For BaAg2GeS4 (I-42m), which pressure gives a width of the top valence band of 1.56 eV? Within 0.03 eV is close enough. Calculations with PBE in the unnamed code will tell. We can only run the calculations at 0, 0.3, 0.7, 3, 5, 7.5 and 10 GPa.

To begin, we take 3 GPa. This yields 1.48 eV.

That is too low. One run cannot show which way to go, so we try a second setting, at 0.7 GPa. It gives 1.34 eV.

On a straight line through the last two results, the target lies at about 4.31 GPa. At 5 GPa, the nearest available setting, we get 1.58 eV.

That lies within the tolerance. The search is complete after three runs.

The table below lists every run described above, in the order in which they were made.

\begin{tabular}{lr}
\hline
pressure (GPa) & top valence band width (eV) \\
\hline
3 & 1.48 \\
0.7 & 1.34 \\
5 & 1.58 \\
\hline
\end{tabular}